## Looking for the right effective hole mass among crystals of space group I4/mmm

Which of 9 crystals of space group I4/mmm has an effective hole mass of 2.65 mₑ, within 0.04 mₑ? To find out, we calculate the effective hole mass with r2SCAN in VASP, one candidate at a time. The atomic positions and cell shapes come from an earlier relaxation with PBEsol. Earlier calculations already give the band gap of each candidate, as listed below.

| candidate | band gap (eV) |
|---|---|
| Ca2ZnN2 | 1.0 |
| Lu2InN3 | 1.3 |
| Li2PtH4 | 2.2 |
| Li2PdH4 | 1.5 |
| Li3SbO4 | 2.5 |
| Li3PO4 | 3.2 |
| Li3AsO4 | 1.9 |
| Mg2CdPbF8 | 4.3 |
| Y2Sc3N5 | 0.4 |

For crystals of space group I4/mmm, earlier results show that band gap and effective hole mass tend to rise together: a larger band gap mostly means a larger effective hole mass. We use this to pick the next candidate.

First up is Li3AsO4, and its effective hole mass is 1.37 mₑ. That is too low, so the next pick has a larger band gap: Li3PO4, at 3.2 eV. It gives 1.43 mₑ. The value lies below the target. A crystal with a larger band gap should help, so Mg2CdPbF8 (4.3 eV) is next, giving 2.65 mₑ. This crystal fits the target of 2.65 mₑ, and the search ends here.